### Which of the crystals of space group P6_3/mmc has the minimum direct gap we are after

To find which of 12 crystals of space group P6_3/mmc reaches a minimum direct gap of 0.5 eV (within 0.1 eV), I calculated candidates one after the other using PBEsol in the unnamed code.

From calculations done before, the shortest interatomic distance of each candidate is as follows:

\begin{tabular}{lr}
\hline
candidate & shortest distance (Å) \\
\hline
CoAgO2 & 1.904 \\
Al3BC & 2.004 \\
Li2O2 & 1.523 \\
LuAlO3 & 1.828 \\
MoTe2 & 2.688 \\
PbS & 2.858 \\
WS2 & 2.389 \\
CuScO2 & 1.811 \\
WSe2 & 2.511 \\
K3Sb & 3.473 \\
GaS & 2.315 \\
BN & 1.444 \\
\hline
\end{tabular}

Among crystals of space group P6_3/mmc, a larger shortest interatomic distance has mostly gone with a smaller minimum direct gap in earlier results. That steered which candidate I picked next.

The first candidate was MoTe2, and its minimum direct gap came out as 0.8 eV. To bring the value down, I chose PbS, with a larger shortest interatomic distance of 2.858 Å, and it gave 1.3 eV. That moved away from the target. So for PbS the shortest interatomic distance alone doesn't decide it. With the result too high, K3Sb came next because of its larger shortest interatomic distance (3.473 Å). It gave 0.5 eV. Since this is within the tolerance, this crystal is the answer, found after three runs.